Picking out a crystal of wanted volume per atom from crystals of three elements

The goal is a volume per atom of 16.181 Å³, within 0.500 Å³, among 8 crystals of three elements. Each candidate is calculated in turn, using PBEsol in VASP.

Below, every candidate appears with its known mean atomic mass.

```
candidate  structure  mean atomic mass (u)
Zn4TeSe3        Amm2                    78
CaBe2P2        P-3m1                    24
NbAlC2        P4/mmm                    36
NbMoN2           P-6                    54
AlBiO4        P3_121                    50
NbAl2Pt       Pmc2_1                    85
LiInSe          C2/m                    67
InAu10Bi          C2                   191
```

Earlier results for crystals of three elements show that those with a higher mean atomic mass mostly have a larger volume per atom. This guides the choice of candidates.

A first run on NbMoN2 yields 10.957 Å³.

With the result too low, we turn to NbAl2Pt, which has a higher mean atomic mass (85 u). Result: 15.574 Å³.

Too low. Moving to a higher mean atomic mass, we try InAu10Bi (191 u) and get 18.187 Å³.

In short, no crystal was found for the target of 16.181 Å³ after three runs. Judging by the results and the search rule, the mean atomic mass should lie between 85 u and 191 u, and no candidate left untried lies there. The closest so far is NbAl2Pt's 15.574 Å³.